Using the unnamed code at the r2SCAN level, I search 9 crystals of three elements for a band gap of 7.07 eV, with a tolerance of 0.30 eV, calculating one candidate at a time. For each candidate, earlier calculations provide the shortest interatomic distance, which I list below.

```
candidate	shortest distance (Å)
MgAl2C2 (P-3m1)	2.002
ZrSiO4 (I4_1/amd)	1.624
V2AlC (P6_3/mmc)	2.009
PbTiO3 (P4mm)	1.741
KTaO3 (cubic perovskite)	1.995
Ti3SiC2 (P6_3/mmc)	2.089
Rb2GeF6 (P-3m1)	1.808
CsVO3 (cubic perovskite)	1.983
LiBH4 (P6_3mc)	1.212
```

In earlier results for crystals of three elements, candidates with a larger shortest interatomic distance mostly showed a smaller band gap. I choose the next candidate accordingly. For the first candidate, CsVO3, the calculation gives 0.09 eV. The value lies below the target, so I select ZrSiO4, with a smaller shortest interatomic distance of 1.624 Å. I find 5.25 eV. With the result below the target, I move to LiBH4, whose shortest interatomic distance of 1.212 Å is smaller. The calculation gives 7.31 eV. I therefore take this crystal as the one I was looking for, since its result meets the target within the tolerance. In total I made three runs.